Which of 15 crystals that contain arsenic has a minimum direct gap of 0.656 eV, within 0.090 eV? We calculate the minimum direct gap with RPBE in SIESTA 5.4.2, one candidate after another. Before these calculations, the crystal structures are relaxed with PBE. The mean atomic mass of each candidate is already known and appears in the following table.

<table>
<tr><th>candidate</th><th>mean atomic mass (u)</th></tr>
<tr><td>Al7As4P3 (C2)</td><td>41.5</td></tr>
<tr><td>Ga2In3As2P3 (Imm2)</td><td>72.7</td></tr>
<tr><td>Al2In2AsP3 (R3m)</td><td>56.4</td></tr>
<tr><td>GaAs (wurtzite)</td><td>72.3</td></tr>
<tr><td>Al2Ga4As3P3 (P3m1)</td><td>54.2</td></tr>
<tr><td>NbAsO5 (P4/nmm)</td><td>35.4</td></tr>
<tr><td>Al2AsP (Pm)</td><td>40.0</td></tr>
<tr><td>KMgAs (P4/nmm)</td><td>46.1</td></tr>
<tr><td>AlInSbAs (Pmm2)</td><td>84.6</td></tr>
<tr><td>Al2In4As3P3 (P3m1)</td><td>69.2</td></tr>
<tr><td>Al5As4P (Imm2)</td><td>46.6</td></tr>
<tr><td>AlAs (wurtzite)</td><td>51.0</td></tr>
<tr><td>ScPb2AsO6 (Imm2)</td><td>63.0</td></tr>
<tr><td>Al4GaAs5 (Imm2)</td><td>55.2</td></tr>
<tr><td>Ga2AsP (R3m)</td><td>61.3</td></tr>
</table>

Among crystals that contain arsenic, a higher mean atomic mass mostly goes with a smaller minimum direct gap, according to earlier results. The search uses this to pick the next candidate.

1. For the first candidate, Ga2In3As2P3, the calculation yields 0.387 eV.
2. To bring the result up, we take a crystal with a lower mean atomic mass, namely GaAs at 72.3 u. Its result is 0.344 eV.
3. For GaAs, the result departs from the target despite the rule of thumb. The mean atomic mass alone does not determine the outcome. We continue with Al2In4As3P3, whose mean atomic mass is lower at 69.2 u, because the last result is too low. This yields 0.622 eV.

With this value within the tolerance, the search has found its crystal after three runs.